Tuning the strain normal to the plane of GaSiGeO6 (P2) by biaxial strain in the (010) plane

At which biaxial strain in the (010) plane does the strain normal to the plane of GaSiGeO6 (P2) reach 1.15 %, within 0.20 %? I answer this question with calculations using MACE-MPA-0 in MACE. Calculations are available only at the following settings: -1.5, -0.75, +0.75 and +1.5 %.

I started the search at +1.5 %, where the value comes out as −2.38 %. It is known that a crystal that is stretched in a plane usually gets thinner across it. With the current value too low, this points me towards +0.75 %, where the result is −1.17 %. On a linear estimate from the last two runs, the target lies at about −0.69 %. The next run was therefore at −0.75 %, which is as close as the settings allow, and it gives 1.11 %. This lies within the tolerance of the target, so I end the search here, after three runs.